### A search through films with (001) faces for a wanted value of ionisation energy

Which of 10 films with (001) faces has an ionisation energy of 4.980 eV, within 0.100 eV? The ionisation energy is calculated with PBE in SIESTA, one candidate at a time. The crystal structures used here had been relaxed beforehand with PBEsol. The table below lists the band gap for each candidate, taken from earlier calculations.

\begin{tabular}{lrrr}
\hline
candidate & crystal structure & film & band gap (eV) \\
\hline
MgGeO3(001) & C2/c & 5.1 Å & 2.8 \\
WPbO4(001) & I4\_1/a & 11.9 Å & 2.9 \\
KAgSiO3(001) & C2/c & 7.5 Å & 2.4 \\
Na2Li3Br5(001) & – & 14 Å, Na at the surface & 5.2 \\
Na3AlP2(001) & Ibam & 9.0 Å & 1.1 \\
Al4GeO8(001) & C2/m & 7.6 Å & 1.8 \\
ScAlN2(001) & I4\_1/amd & 6.3 Å & 1.5 \\
ScN(001) & rock salt & 4.5 Å & 0.4 \\
Zn3W3Se4O8(001) & – & 7 Å, Se at the surface & 0.3 \\
Zn3W3S4O8(001) & – & 7 Å, S at the surface & 1.9 \\
\hline
\end{tabular}

Earlier calculations on films with (001) faces show that the ionisation energy mostly increases with the band gap. This rule, which we apply only to films with (001) faces, guides the choice. For the first candidate, Na3AlP2(001), we obtain an ionisation energy of 3.638 eV. Since the value is too low, we look for a larger band gap. KAgSiO3(001), at 2.4 eV, gives 5.039 eV. That matches the target of 4.980 eV, and the search is complete.